At which biaxial strain in the (0001) plane does the band gap of Se (P3_121) come to 0.17 eV, within a tolerance of 0.03 eV? Calculations with PBE+D3(BJ), carried out in VASP, are used to answer this. Runs were possible at -3, -1.5, 0, +1.5 and +3 % only, and the discussion below is confined to these settings.

The first calculation, at 0 %, gives 0.44 eV. This value is above the target, and a single run does not reveal in which direction the setting should change. A second calculation is therefore made at -3 %, giving 0.15 eV. The result agrees with the target of 0.17 eV to within the tolerance, so no further runs are required. Between the runs, interpolation gives about -2.79 % as the setting at which the value would be exactly 0.17 eV.